## Tuning the volume per atom of GaN (wurtzite) by biaxial strain in the (10-10) plane

Which biaxial strain in the (10-10) plane gives GaN (wurtzite) a volume per atom of 11.669 Å³, to within 0.020 Å³? Calculations with PBEsol in VASP are used to find out. Consider only 0, +1, +2 and +3 %, since runs at any other setting are not possible here.

A first calculation at 0 % gives 11.359 Å³. The value so far is too low. Since stretching a crystal usually gives it more volume, the next setting is +1 %. It gives 11.516 Å³. A linear estimate based on the last two runs gives about +2.0 %. At +2 %, the nearest available setting, the result is 11.675 Å³. This meets the target of 11.669 Å³ within the tolerance. The search ends after three runs.